Strain along [001] under uniaxial stress as a control on the uniaxial stress of Mg2Si (antifluorite)

The question here concerns Mg2Si (antifluorite): for what strain along [001] under uniaxial stress is its uniaxial stress equal to 2.273 GPa, within 0.300 GPa? I address it with PW91, as implemented in VASP. The available data are limited to the settings -3, -1.5, +1.5 and +3 %.

I started the search at -3 %, where the value comes out as -3.409 GPa. The search has so far produced a value that is too low. As more stretching needs more tensile stress, the setting to try next is +1.5 %. Its result is 1.611 GPa.

The last step went in the right direction but not far enough, so I moved further, to +3 %. This gives 3.161 GPa. Between +1.5 % and +3 %, which are adjacent among the available settings, the result passes through 2.273 GPa, but neither setting gives a value within the tolerance. I therefore report +1.5 % as the closest, with 1.611 GPa. Linear interpolation places the target at about +2.1 %.